Finding a crystal with the wanted minimum direct gap among crystals of three elements

The question: which of 9 crystals of three elements has a minimum direct gap of 3.02 eV, within 0.20 eV? We calculate the minimum direct gap with GLLB-SC in GPAW, one candidate at a time. The structures used here had already been relaxed with PBEsol.

Each candidate's mean atomic mass is known in advance, and the table lists it.

| candidate | mean atomic mass (u) |
|---|---|
| NaNbO3 (P4/mbm) | 32.78 |
| Pb2SeS (R-3m) | 131.36 |
| Ba2SiO4 (Pnma) | 52.39 |
| Al2GaSb3 (Imm2) | 81.49 |
| HfSnS4 (I-4) | 70.91 |
| Mg3Te2Se (I-4m2) | 67.85 |
| Zn4SeS3 (Pm) | 54.58 |
| SiC2N4 (Pm) | 15.45 |
| Zr3HfO8 (I-42m) | 48.35 |

For crystals of three elements, earlier results suggest a simple rule: a higher mean atomic mass mostly means a smaller minimum direct gap. We follow it here.

We begin with Al2GaSb3, which gives 1.65 eV. Since the result is below the target, we pick Mg3Te2Se, with a lower mean atomic mass of 67.85 u. Result: 4.23 eV. Drawing a straight line through the two latest results, we expect the target near a mean atomic mass of 74.25 u. We take HfSnS4 (70.91 u) and get 3.11 eV. Close enough to 3.02 eV. This crystal is the one we were after.